## A crystal with the wanted work function among single layers that contain tellurium

The task is to find, among 13 single layers that contain tellurium, one whose work function is 5.035 eV, within 0.030 eV. I calculate candidates one by one with r2SCAN+rVV10 in VASP.

From earlier calculations, the candidates have the following values of mean nearest-neighbour distance.

```
candidate,mean nearest-neighbour distance (Å)
GeTeSe,2.65
TaTe2,2.80
HfTaTe2S2,2.60
PtTe,2.60
TaTeSe,2.66
Ti2Te2C,2.38
ReTeSe,2.59
NbWTe4,2.74
WTeSe,2.61
NbTe2,2.81
ZrMoTe2Se2,2.66
SnTeSe,2.81
ZrHfSn2Te8,2.90
```

The choice follows a trend from earlier results for single layers that contain tellurium: a larger mean nearest-neighbour distance mostly comes with a larger work function. The first candidate is WTeSe, with a work function of 4.560 eV. That is too low, so I take a crystal with a larger mean nearest-neighbour distance next: TaTe2, whose mean nearest-neighbour distance is 2.80 Å. It gives 5.046 eV. This lies within the tolerance, so the search ends with this crystal after two runs.